The question here is which of 9 films with (110) faces reaches an electron affinity of 1.6 eV, within 0.1 eV. Candidates are calculated one after the other with PBEsol, using ABINIT 10.8.3. For each candidate, the band gap is already known from previous calculations. These values are listed below.

```
candidate,crystal structure,film,band gap (eV)
CaS(110),rock salt,10.0 Å,1.87
ZnSe(110),–,"10 Å, Se at the surface",1.79
LuVO4(110),I4_1/amd,7.4 Å,2.64
LiSi2N3(110),Cmc2_1,9.2 Å,3.65
AlP(110),zinc blende,7.7 Å,1.29
ZrHfO4(110),I4_1/a,3.6 Å,3.67
Mg3Te2S(110),–,"12 Å, S at the surface",0.56
NaI(110),rock salt,11.3 Å,3.18
RbBr(110),rock salt,4.8 Å,4.13
```

Among films with (110) faces, earlier results suggest that the electron affinity mostly falls as the band gap rises. The search uses this to choose the next candidate.

1. The search begins with Mg3Te2S(110), which gives 3.8 eV.
2. That is above the target. The next candidate therefore has a larger band gap: LuVO4(110), at 2.64 eV, which gives 5.0 eV.
3. Contrary to the rule of thumb, LuVO4(110) moved the result away from the target. The band gap alone does not decide the outcome, and the search goes on. To bring the result down, the search picks a crystal with a larger band gap: RbBr(110) (4.13 eV). It gives 1.6 eV.

This crystal fits the search, and no further candidates are needed.